I look among 12 crystals of space group Imm2 for one with a minimum direct gap of 2.471 eV, within 0.200 eV. Each candidate is calculated separately with G0W0@PBE in VASP. All calculations start from structures relaxed with another method, r2SCAN. For each candidate I already have the mean atomic mass, shown in the table below.

| candidate | mean atomic mass (u) |
|---|---|
| Ga3SbAsP | 72.80 |
| Al2GaSb3 | 81.49 |
| GaIn2P3 | 65.38 |
| Ti2SiGeO8 | 27.04 |
| Si2Sn | 58.29 |
| SrCaZr2O6 | 40.61 |
| SiGe | 50.36 |
| B3As2P | 35.54 |
| LaYAl2O6 | 37.78 |
| AlIn2As2P | 72.91 |
| AlIn2As3 | 80.23 |
| B3SbAs2 | 50.67 |

To pick candidates, I rely on what earlier results show for crystals of space group Imm2: those with a higher mean atomic mass mostly have a smaller minimum direct gap.

I begin the search with GaIn2P3 and obtain 1.460 eV. The result is below the target. I therefore choose B3SbAs2, with a lower mean atomic mass of 50.67 u, and get 1.957 eV. A straight line through the last two results puts the target at a mean atomic mass of about 35.46 u. Of the candidates left, B3As2P comes nearest (35.54 u), and it gives 2.496 eV. It matches the target of 2.471 eV within the tolerance, so this is the crystal I was looking for.